A target band gap among crystals that contain lithium

We want a crystal among 12 crystals that contain lithium whose band gap is 3.637 eV to within 0.200 eV. Each candidate is calculated separately with HSE06 in VASP. Before these calculations, the structures were relaxed with PBE.

The following table gives the mean atomic mass, already known, for each candidate.

```
candidate    structure  mean atomic mass (u)
LiMnF3            Pccn                 23.77
LiCuAgTeS3I         P1                 66.13
Li2NbSbO6           R3                 32.45
Li3CuF6            R-3                 19.84
Li3PSeS3            Cm                 28.37
NaLiTa2O6           R3                 48.78
LiBiI4            Imma                120.59
Li3Bi         P6_3/mmc                 57.45
LiSbSeS             Pm                 59.93
LiNiClO6          P312                 21.90
Na2LiSbI6         P4/m                 93.61
Li7Ag2N3          R-3m                 25.53
```

Earlier calculations on crystals that contain lithium show mean atomic masses and band gaps mostly moving in opposite directions: a higher mean atomic mass tends to come with a smaller band gap. The search relies on this.

1. The first calculation, for LiBiI4, gives a band gap of 2.353 eV.
2. To raise the value, the next choice has a lower mean atomic mass: Na2LiSbI6, with 93.61 u, giving 0.474 eV.
3. Contrary to what its mean atomic mass suggests, the value for Na2LiSbI6 moved away from the target. Factors other than the mean atomic mass matter, and the search goes on. Since the value falls short of the target, we pick Li3PSeS3, with a lower mean atomic mass of 28.37 u. Its result is 3.571 eV.

The result meets the target, so this crystal ends the search.